Target: surface energy of MoB2 (P6/mmm) equal to 1.059 J/m², within 0.020 J/m². The thickness of a film with (10-11) faces needed is found from r2SCAN calculations in GPAW. Calculations can be carried out at 4.1, 6.1, 8.2 and 10.2 Å and at no other settings.

The first run is made at 10.2 Å. Result: 0.954 J/m².

With the first value too low and the first setting already at the edge of the range, all remaining candidates lie on one side. The run at 6.1 Å followed, giving 1.143 J/m².

The runs at 6.1 Å and 10.2 Å lie on either side of the target, so 8.2 Å is tried. 1.063 J/m² is obtained.

This meets the target of 1.059 J/m² within the tolerance. No further runs were made.